The question here is at which share of S replaced by Se the mean nearest-neighbour distance of HfS2 (CdI2 type) reaches 2.670 Å, within 0.006 Å. I answered it with PBE+D3(BJ) calculations in GPAW. Only a fixed set of settings could be run, namely 0, 25, 50, 75 and 100 %.

My first calculation was made at 75 % and gave 2.603 Å.

The value was too low. Since one run alone does not indicate the direction, a second run followed at 50 %, giving 2.577 Å.

Reversing direction, I calculated at 100 % and obtained 2.668 Å.

This is within the tolerance, so the search ended there after three runs.